**Solving for the biaxial strain in the (0001) plane at which Sc6InN7 (R-3m) reaches a target mean nearest-neighbour distance**

At which biaxial strain in the (0001) plane does the mean nearest-neighbour distance of Sc6InN7 (R-3m) come to 2.255 Å, within 0.002 Å? We answer this with PBEsol calculations in VASP. The available settings are -2, -1, 0, +1 and +2 %. No others can be used.

The search begins at +2 %. This gives 2.265 Å. The value so far is too high. We know that stretching a crystal usually moves its atoms apart. The next setting is therefore +1 %. It gives 2.254 Å. That lies within the tolerance. The search took two runs.